Screening crystals of space group P3m1 for a set value of mean nearest-neighbour distance

Candidates from a set of 12 crystals of space group P3m1 are calculated in turn, with rev-vdW-DF2 in Quantum ESPRESSO 7.5, until one has a mean nearest-neighbour distance within 0.04 Å of 2.95 Å.

The table gives the known mean atomic mass for every candidate.

<table>
<tr><th>candidate</th><th>mean atomic mass (u)</th></tr>
<tr><td>Sn5Se7S3</td><td>82.8</td></tr>
<tr><td>Ge2SnPbTe5</td><td>123.2</td></tr>
<tr><td>NbSi3Ge2C2</td><td>43.3</td></tr>
<tr><td>B2TeC</td><td>40.3</td></tr>
<tr><td>In2B4PN5</td><td>31.2</td></tr>
<tr><td>AlInTeSe</td><td>87.1</td></tr>
<tr><td>GaB5As2N4</td><td>27.5</td></tr>
<tr><td>ZrW3Te4Se4</td><td>122.4</td></tr>
<tr><td>Zr3Ge2Pb3C4</td><td>90.7</td></tr>
<tr><td>GeBi2Sb2Se7</td><td>107.2</td></tr>
<tr><td>MoSnSe2S2</td><td>72.8</td></tr>
<tr><td>Hf4Se7S</td><td>108.2</td></tr>
</table>

Among crystals of space group P3m1, a higher mean atomic mass has mostly gone with a larger mean nearest-neighbour distance in earlier results. The choice of candidates follows this.

1. For the first candidate, AlInTeSe, the calculated mean nearest-neighbour distance is 2.66 Å.
2. The result falls short of the target. The next candidate should have a higher mean atomic mass, and Hf4Se7S, at 108.2 u, is chosen. It yields 2.66 Å.
3. To raise the value, a candidate with a higher mean atomic mass is taken: Ge2SnPbTe5, at 123.2 u. The result is 2.97 Å.

This is the crystal sought. The search ends after three runs.